For 10 crystals that contain gallium, PET-OMat-S calculations in UPET determine the bulk modulus one crystal at a time until one matches 51.85 GPa within 5.00 GPa. The following table lists the mean nearest-neighbour distance for each candidate, taken from earlier calculations.

```
candidate,structure,mean nearest-neighbour distance (Å)
AgGaS2,I-42d,2.3785
ScAl2Ga3N6,P31m,1.9424
Sc4GaN5,C2/m,2.2210
Mg6Zn2GaN,P4/mmm,2.4368
AlGa2InSb4,Pm,2.7138
Ga2CdS4,spinel,2.5011
RbGa6Au4,P-6m2,2.7834
AlGa2SbP2,P3m1,2.4279
Ga2AgAsSe2,I-4m2,2.5160
Ga3InSb4,Amm2,2.7153
```

In earlier results, crystals that contain gallium whose mean nearest-neighbour distance is larger mostly show a bulk modulus that is lower. The choice of candidates relies on this.

For Ga3InSb4, the first candidate, the calculation yields 41.56 GPa. To raise the value, the next candidate is AlGa2InSb4, with a smaller mean nearest-neighbour distance of 2.7138 Å. It gives 41.96 GPa. Since the value is too low, we move to a smaller mean nearest-neighbour distance and calculate Ga2AgAsSe2 (2.5160 Å), which yields 52.31 GPa. This crystal reaches the target of 51.85 GPa within the tolerance, and the search stops.